The question here is at which biaxial strain in the (0001) plane the volume per atom of BaAlSi (P-6m2) reaches 26.51 Å³, within 0.03 Å³. We answer it with calculations using PET-OMAD-S in UPET 0.3.1. Keep in mind that runs exist for -1.5, -1, -0.5 and 0 % only.

The search begins with a run at 0 %. The result is 26.87 Å³.

The value so far is too high. Since stretching a crystal usually gives it more volume, the next run moves to -1 %, which gives 26.51 Å³. Since this is within the tolerance, the search is complete.